At which pressure does the lattice parameter a of Ge3SnSe3S (Pmm2) reach 3.87 Å, within 0.01 Å? LDA calculations in CP2K 2026.2 answer this. Runs are possible at 0, 2, 4 and 8 GPa, and at no other setting.

The search begins at 0 GPa, which gives 3.89 Å.

The current result is too high. We use the fact that pressure usually shortens the lattice parameters and choose 2 GPa as the next setting. This run gives 3.87 Å. The result meets the target 3.87 Å within the tolerance, and we stop here after two runs.